Among 8 crystals that contain cadmium, which one has a band gap of 1.064 eV (within 0.100 eV)? We compute candidates singly with rSCAN in VASP. We take the crystal structures from an earlier relaxation with PBE. The table below lists the known mean atomic mass of each candidate.

```
candidate  structure  mean atomic mass (u)
MgCdSeS          R3m                    62
Cd2SbCl         R-3m                    96
Cd2TeSe        P-4m2                   108
Cd7SeS6          R3m                    76
CdSO4         Pmn2_1                    35
MgCdSe2O8       C2/m                    35
Cd3As2          Ia-3                    97
Cd3Ag3Sn2       Pmm2                   112
```

We let earlier results guide the choice: for crystals that contain cadmium, the band gap is mostly smaller where the mean atomic mass is higher. The search begins with CdSO4 and obtains 3.669 eV. That is too high, so we take a crystal with a higher mean atomic mass: Cd2SbCl, with 96 u. It gives 0.000 eV. A straight line through the last two results places the target at a mean atomic mass of about 78 u. Among the remaining candidates, Cd7SeS6 comes nearest, with 76 u, and gives 1.066 eV. With this the target 1.064 eV is reached, and this crystal is our answer. The search uses three runs.